At which pressure does TiTaSi2 (Pm) have a lattice parameter b of 7.484 Å? We accept a deviation of 0.003 Å. The calculations use PBE in the unnamed code. Pick the setting from this list: 0, 2.5, 5 and 7.5 GPa. Other values cannot be run.

We start at 0 GPa. The result is 7.528 Å. So far the result is too high. We use a known fact here: pressure usually shortens the lattice parameters. This points to 5 GPa, which gives 7.484 Å. This is within the tolerance, so the search ends.